The task is to find a crystal with a density of 6.387 g/cm³ among 12 crystals that contain niobium. A result within 0.200 g/cm³ counts. We run PBEsol in GPAW, one candidate at a time. Each candidate's mean atomic mass is known in advance. The table gives it:

| candidate | structure | mean atomic mass (u) |
|---|---|---|
| ZrNbGe2O6 | Pmm2 | 42.54 |
| Hf3NbS8 | I-42m | 73.74 |
| TiNbCN | P4/mmm | 41.70 |
| ZrHfNb2O8 | Pmm2 | 48.63 |
| Na2TaNbO6 | P4/mmm | 41.58 |
| NbCu3Se4 | P-43m | 74.93 |
| TaNbS5 | Pm | 62.02 |
| NbFeBi | half-Heusler | 119.24 |
| Nb3Al3C5 | P6_3/mmc | 38.16 |
| Li2NbVSe6 | P4/m | 63.16 |
| Ta4Nb2AsPC4 | Cm | 88.63 |
| NbMoAs2 | Pmm2 | 84.67 |

In earlier results for crystals that contain niobium, mean atomic mass and density mostly rise together. So we pick candidates by their mean atomic mass.

The first candidate is TaNbS5. Its density comes out at 4.316 g/cm³. Since the value is too low, a crystal with a higher mean atomic mass is chosen next. This is NbMoAs2, with 84.67 u, and it gives 8.547 g/cm³. Fit a straight line to the last two points. The target falls at a mean atomic mass of roughly 73.11 u. We pick Hf3NbS8 (73.74 u), the nearest one left. We get 6.247 g/cm³. This crystal meets the target, 6.387 g/cm³, and we stop after three runs.